The question is which of 12 crystals that contain titanium has a formation energy within 0.0600 eV/atom of −0.3189 eV/atom. LDA calculations in SIESTA are done for one candidate at a time. For each candidate, the mean nearest-neighbour distance is already known from earlier calculations and is shown in the table.

```json
[
  {"candidate": "TiTaAl4 (Amm2)", "mean nearest-neighbour distance (Å)": 2.68},
  {"candidate": "Ti2SnPbO6 (P4/mmm)", "mean nearest-neighbour distance (Å)": 2.10},
  {"candidate": "Zr2TiVSi4 (Pmm2)", "mean nearest-neighbour distance (Å)": 2.55},
  {"candidate": "TiNbB2 (P4/mmm)", "mean nearest-neighbour distance (Å)": 2.25},
  {"candidate": "TiSn3Se4S4 (C2/m)", "mean nearest-neighbour distance (Å)": 2.54},
  {"candidate": "TiNbSi2 (P4/mmm)", "mean nearest-neighbour distance (Å)": 2.52},
  {"candidate": "TiTaCN (R3m)", "mean nearest-neighbour distance (Å)": 2.14},
  {"candidate": "HfTi2NiSi4 (Pm)", "mean nearest-neighbour distance (Å)": 2.41},
  {"candidate": "TiPtSe2S2 (P2/m)", "mean nearest-neighbour distance (Å)": 2.45},
  {"candidate": "Ti4VCN4 (R3m)", "mean nearest-neighbour distance (Å)": 2.08},
  {"candidate": "HfTiCN (R3m)", "mean nearest-neighbour distance (Å)": 2.17},
  {"candidate": "Zr2TiWSi4 (Pmm2)", "mean nearest-neighbour distance (Å)": 2.57}
]
```

The choice was guided by earlier results for crystals that contain titanium, in which a larger mean nearest-neighbour distance mostly comes with a higher formation energy.

Starting with Ti2SnPbO6, the calculated formation energy is −2.7197 eV/atom. Since the value is too low, the next candidate should have a larger mean nearest-neighbour distance. Zr2TiWSi4 (2.57 Å) is chosen and gives −0.4801 eV/atom. The result is too low, so a crystal with a larger mean nearest-neighbour distance is chosen next: TiTaAl4, with 2.68 Å. It gives −0.3531 eV/atom. This is the crystal being searched for, and the search ends after three runs.